The target is a maximum atomic spin moment of 0.78 μB for FeNiB2 (Amm2), within 0.01 μB. The corresponding strain along [010] under uniaxial stress is located by a sequence of vdW-DF-C09 calculations in SIESTA. All values refer to crystal structures that had been relaxed with PBEsol in an earlier step. Calculations can be carried out only at -2, -1, 0, +1 and +2 %.

The initial run is made at 0 % and yields 0.85 μB. The first result lies above the target, but the direction in which to proceed cannot be inferred from one run. At -2 %, the value is 0.70 μB.

A straight line through the last two runs reaches the target at about -0.9 %. The nearest available setting, -1 %, gives 0.78 μB. Since this is within the tolerance, the search terminates here, having required three runs.

All runs discussed in this section are summarised in the table below, in the order of execution.

```
strain (%),max. spin moment of an atom (μB)
0,0.85
-2,0.70
-1,0.78
```